For TaNbC2 (P-6), the aim is a density of 10.14 g/cm³ within 0.03 g/cm³. The biaxial strain in the (0001) plane is varied, and each setting is calculated with PBEsol in VASP. We were able to run the calculations at -1.2, 0, +1.2 and +2.4 %, and at no other settings.

We begin at 0 %, which yields 10.37 g/cm³. Because stretching a crystal usually lowers its density, a result that is too high tells us which side of the range to try next. We therefore choose +2.4 % and obtain 10.08 g/cm³.

Since the results at 0 % and +2.4 % bracket the target, we try +1.2 %, which lies in between, and obtain 10.22 g/cm³. Since the settings +1.2 % and +2.4 % are neighbours and their results bracket the target of 10.14 g/cm³ without either falling within the tolerance, no available setting satisfies the requirement. The closest is +2.4 %, which gives 10.08 g/cm³. A straight-line estimate puts the target at about +1.9 %.